# Search among crystals of three elements for a target maximum zone-centre phonon frequency without LO shift

This report tracks a search among 12 crystals of three elements for a maximum zone-centre phonon frequency without LO shift of 454 cm⁻¹ within 30 cm⁻¹, using PET-OMAD-S in UPET, one candidate per run. Known volume per atom of the candidates, from earlier calculations:

\begin{tabular}{lr}
\hline
candidate & volume per atom (Å³) \\
\hline
InBP2 (R3m) & 17.8 \\
RbW2O6 (Fm-3m) & 13.0 \\
Zr2TaGe2 (P4/mbm) & 17.9 \\
TiAl4W (Amm2) & 15.3 \\
Si3GeSn2 (P3m1) & 24.6 \\
SrAl2Ga2 (Imm2) & 20.9 \\
WMoO5 (I4mm) & 17.5 \\
TiTaAl6 (Cmmm) & 15.6 \\
SrAuSb (P6\_3/mmc) & 27.2 \\
ScNbO4 (P2/c) & 11.5 \\
HfTi3Si8 (Amm2) & 14.4 \\
BaMgGa3 (I-4m2) & 23.1 \\
\hline
\end{tabular}

Earlier results for crystals of three elements show that those with a larger volume per atom mostly have a lower maximum zone-centre phonon frequency without LO shift. This guides the choice. Run 1, SrAl2Ga2: 318 cm⁻¹. Below target. The next candidate, Zr2TaGe2, has a smaller volume per atom of 17.9 Å³ and gives 274 cm⁻¹. Contrary to the rule of thumb, Zr2TaGe2 moved the result away from the target. Volume per atom alone does not decide it, and we go on. Since the value is too low, we pick HfTi3Si8, whose volume per atom is smaller at 14.4 Å³. The result is 458 cm⁻¹. This is the crystal that was looked for, and the search ends.